Picking one of the crystals that contain caesium by its maximum zone-centre phonon frequency without LO shift

We search 9 crystals that contain caesium for a maximum zone-centre phonon frequency without LO shift of 679 cm⁻¹, allowing 20 cm⁻¹ either way. One candidate at a time, the maximum zone-centre phonon frequency without LO shift is calculated with PBE in GPAW. Here is the mean atomic mass of each candidate, known before the search begins.

| candidate | structure | mean atomic mass (u) |
|---|---|---|
| Cs2BrCl | C2/m | 95.3 |
| Cs2Au2Br3Cl3 | Fmm2 | 100.6 |
| Cs2InAgBr6 | Fm-3m | 96.8 |
| CsNaMnH6 | F-43m | 24.1 |
| Cs5ICl4 | P4/mmm | 93.3 |
| CsTlBrCl | P4mm | 113.2 |
| Cs2PdCl4 | P4/mmm | 73.4 |
| Cs3Br2Cl | P-6m2 | 99.0 |
| CsRbSiF6 | F-43m | 40.1 |

For crystals that contain caesium, earlier results point to an opposite trend: a higher mean atomic mass mostly means a lower maximum zone-centre phonon frequency without LO shift. That trend guides our choice.

1. We begin with Cs5ICl4, which gives 139 cm⁻¹.
2. The result is below the target. We therefore move to a lower mean atomic mass and try Cs2PdCl4 (73.4 u), which gives 304 cm⁻¹.
3. Drawing a straight line through the last two results, we expect the target near a mean atomic mass of 28.2 u. The closest remaining candidate is CsNaMnH6, at 24.1 u, which gives 1676 cm⁻¹.
4. The value lies above the target, so we turn to CsRbSiF6, whose mean atomic mass of 40.1 u is higher. It comes out at 691 cm⁻¹.

This crystal matches the target of 679 cm⁻¹, so the search ends after four runs.